## Sifting through crystals of two elements for a given Young's modulus

Among 13 crystals of two elements, the aim is one with a Young's modulus of 119.43 GPa, give or take 7.00 GPa. The Young's modulus is calculated with PET-OMat-S in UPET for one candidate after another.

The table below lists the volume per atom of each candidate, taken from earlier calculations.

| candidate | volume per atom (Å³) |
|---|---|
| Co3C (R-3c) | 9.6 |
| In2Co3 (R-3m) | 15.5 |
| MnAu5 (Cmmm) | 17.5 |
| Rh2B (Pnnm) | 12.1 |
| ZnO (wurtzite) | 12.4 |
| Co3Ir (Cu3Au type) | 11.8 |
| Zr3N4 (Fd-3m) | 13.7 |
| Ru2P (antifluorite) | 14.2 |
| Fe6Co (C2/m) | 11.5 |
| Cu2Pd5 (C2/m) | 14.4 |
| ZrHf3 (P-6m2) | 22.6 |
| Nb3Ir (Pm-3n) | 17.3 |
| CeSn3 (Cu3Au type) | 26.3 |

Previous results offer a hint for crystals of two elements: where the volume per atom is larger, the Young's modulus is mostly lower. Starting with Co3C, the calculation gives 210.21 GPa. Too high, then. Next is In2Co3, whose volume per atom of 15.5 Å³ is larger, and it yields 95.55 GPa. Joining the last two results with a straight line points to a volume per atom of roughly 14.3 Å³. That makes Cu2Pd5, with 14.4 Å³, the next choice. It returns 121.89 GPa. That matches the target of 119.43 GPa, so this crystal is the one sought.